This search concerns BN (R3m). We want its minimum direct gap to come to 4.7 eV, within 0.1 eV, by choosing the number of layers. Each setting is calculated with rev-vdW-DF2 in VASP 6.6.1. Settings in between cannot be run. The allowed settings are 1, 2, 3 and 4 layers.

A first run at 4 layers gives 4.2 eV. The first run sits at one end of the available settings. Its value is too low. Settings on one side remain to be tried. Next comes 2 layers, with a result of 4.5 eV.

The last change helped, but not enough. We go on to 1 layer, which gives 4.7 eV. The value lies within the tolerance. We stop after three runs.